For ZrHfSn2Se8 (C2), which biaxial strain in the (010) plane gives a density of 5.089 g/cm³, within 0.007 g/cm³? We answer this with calculations in UPET, using PET-MAD-S 1.6+D3(BJ). The choice of settings is limited to -3, -2, -1 and 0 %, and no further values can be calculated.

At 0 %, the starting point, the result is 5.047 g/cm³.

The current value is too low. It is known that stretching a crystal usually lowers its density, so the appropriate next step is -1 %, for which the value is 5.091 g/cm³.

With 5.091 g/cm³ at -1 %, the result is close enough to 5.089 g/cm³, and the search ends after two runs.